## Selection of a crystal with a given Young's modulus from crystals that contain iodine

It is to be determined which of 10 crystals that contain iodine reaches a Young's modulus of 9.9 GPa, with a tolerance of 2.0 GPa. The calculations are run one candidate at a time in MACE 0.3.16, with MACE-MPA-0. From earlier calculations, the following values of mean nearest-neighbour distance are available for the candidates:

```
candidate          mean nearest-neighbour distance (Å)
Cs4TiSnI12 (R-3m)                                3.157
Ca4SeCI2 (C2/m)                                  2.775
Tl2ICl (P4/mmm)                                  3.446
Th2AsIO2 (P4mm)                                  2.628
LiGaAsI (R3m)                                    2.562
ScPbSe2I (I-4m2)                                 2.817
Cd2PI (R-3m)                                     2.852
ThPbI2Br4 (Cc)                                   2.934
CaCdAsI (Pmm2)                                   2.770
LiPb2IO6 (Fm-3m)                                 2.123
```

The candidates were chosen with the help of a trend seen in earlier results for crystals that contain iodine: where the mean nearest-neighbour distance is larger, the Young's modulus is mostly lower.

The search is started with LiGaAsI. Its Young's modulus is found to be 38.6 GPa. Since the value is too high, a larger mean nearest-neighbour distance is looked for. Cd2PI (2.852 Å) is chosen and gives 35.9 GPa. The result is above the target. Cs4TiSnI12, whose mean nearest-neighbour distance is larger (3.157 Å), is calculated next, and 8.5 GPa is obtained. With this, the sought crystal is found, and no further candidates were calculated.